This entry records a search among 11 films with (11-20) faces for a surface energy of 1.027 J/m², within 0.030 J/m². I run PBEsol in Quantum ESPRESSO for one candidate at a time.

Earlier calculations give the following mean nearest-neighbour distance for the candidates:

```
candidate         crystal structure    film  mean nearest-neighbour distance (Å)
MgSiN2(11-20)                   R3m   9.2 Å                               1.7694
SiGePbC(11-20)                  R3m   7.6 Å                               2.0464
Cd2SeS(11-20)                  P3m1   6.3 Å                               2.5069
CuAgAuSn(11-20)                P3m1   6.3 Å                               2.5659
NiS(11-20)                      R3m   9.4 Å                               2.1825
MoP(11-20)                 P6_3/mmc   6.4 Å                               2.3614
CdHg2S3(11-20)                 P3m1   8.3 Å                               2.4712
CdHgS2(11-20)                  P3m1   4.2 Å                               2.4385
Na2TaNbO6(11-20)                R-3  11.0 Å                               1.9672
ZnIn4P4S(11-20)                 R3m   6.2 Å                               2.4494
Hg2AsI(11-20)                   R3m   9.0 Å                               2.5882
```

Among films with (11-20) faces, a larger mean nearest-neighbour distance has mostly gone with a lower surface energy in earlier results, so I let that guide which candidate to try.

I start with CdHg2S3(11-20), which gives 0.283 J/m². The value falls short, so the next candidate is NiS(11-20), with the smaller mean nearest-neighbour distance of 2.1825 Å. I get 0.818 J/m². The last two results define a straight line that reaches the target at a mean nearest-neighbour distance of about 2.0697 Å. Of the candidates not yet calculated, SiGePbC(11-20) (2.0464 Å) is closest, and its result is 0.914 J/m². Going by a straight line through the last two results, the target lies near a mean nearest-neighbour distance of 1.8862 Å. The closest remaining candidate is Na2TaNbO6(11-20), at 1.9672 Å, which gives 1.019 J/m². So this is the one, found after four runs.